## Share of Cd replaced by Hg required for a given band gap of ZnCd2Te3 (Cc)

Target: a band gap of 0.284 eV for ZnCd2Te3 (Cc), within 0.040 eV. Variable: share of Cd replaced by Hg. Method: PBEsol in the unnamed plane-wave code. The settings at which a run can be performed are 0, 25, 50 and 100 %, and no intermediate values are available.

The first run, at 100 %, gives 0.000 eV. Because the starting setting lies at the edge of the range and its result is too low, the remaining settings all lie on one side. Of these, 50 % is run next and yields 0.288 eV. The result matches 0.284 eV within the tolerance. The search ends here.